Target: a density of 10.32 g/cm³, within 0.10 g/cm³. Candidates: 11 crystals that contain cadmium. I calculate them one by one with PET-OMAD-S, in UPET 0.3.1. The table gives the known mean atomic mass of every candidate.

| candidate | structure | mean atomic mass (u) |
|---|---|---|
| Cd8CuPt3 | Pm-3m | 129.0 |
| CaLi10Cd | P6/mmm | 18.5 |
| CdAs | Pbca | 93.7 |
| CdO | zinc blende | 64.2 |
| Cd4TeS3 | Cm | 84.2 |
| LiCdAg2 | Heusler | 83.8 |
| ZnCd3TeSe2S | Cm | 90.0 |
| CdSnAs2 | R-3m | 95.2 |
| SrCd2Si2 | I4/mmm | 73.7 |
| ZnCd3Te4 | P-43m | 114.1 |
| Cd2Hg3Se2S3 | R3m | 108.1 |

Among crystals that contain cadmium, a higher mean atomic mass has mostly gone with a higher density in earlier results. This guides my choice.

I start with CaLi10Cd. Its density comes out at 1.42 g/cm³.

Below target. The next choice is ZnCd3Te4, with a higher mean atomic mass of 114.1 u, giving 5.82 g/cm³.

Too low a result was obtained, and the next candidate, Cd8CuPt3, was picked for its higher mean atomic mass of 129.0 u. Its result is 10.30 g/cm³.

So this is the one, and I stop here.